Calculations with PET-MAD-S 1.6 in UPET 0.3.1 are used to locate the biaxial strain in the (0001) plane at which Ga4Ni3Pt (R3) has a density of 10.234 g/cm³, within 0.008 g/cm³. Calculations are available only at 0, +0.5, +1 and +1.5 %.

At 0 %, the starting point, the value is 10.342 g/cm³. It is known that stretching a crystal usually lowers its density. Given a result that is too high, the search continued with +0.5 %, which gave 10.290 g/cm³.

A straight line through the previous two results crosses the target at about +1.04 %. Taking the nearest available setting, +1 %, yields 10.239 g/cm³. This satisfies the tolerance around the target 10.234 g/cm³, and the search concludes after three runs.

For reference, the runs described above are listed below in the sequence in which they were made.

| strain (%) | density (g/cm³) |
|---|---|
| 0 | 10.342 |
| 0.5 | 10.290 |
| 1 | 10.239 |